## Finding the right pressure for a chosen lattice parameter a in Mg3CdO4 (Cm)

The goal is a lattice parameter a of 10.712 Å for Mg3CdO4 (Cm), give or take 0.008 Å. The question is what pressure gets there. We use SevenNet-l3i5 calculations in SevenNet 0.13.0 to find out. Runs were possible at a fixed set of settings only. These were 0, 2, 4 and 6 GPa.

The first run is at 0 GPa. It gives 10.869 Å. It is known that pressure usually shortens the lattice parameters. With the value too high, the search turns to 4 GPa. The result there is 10.762 Å.

A straight line through the last two runs hits the target at about 5.9 GPa. The nearest available setting is 6 GPa. It gives 10.716 Å. The target is reached at 6 GPa, where the result is 10.716 Å.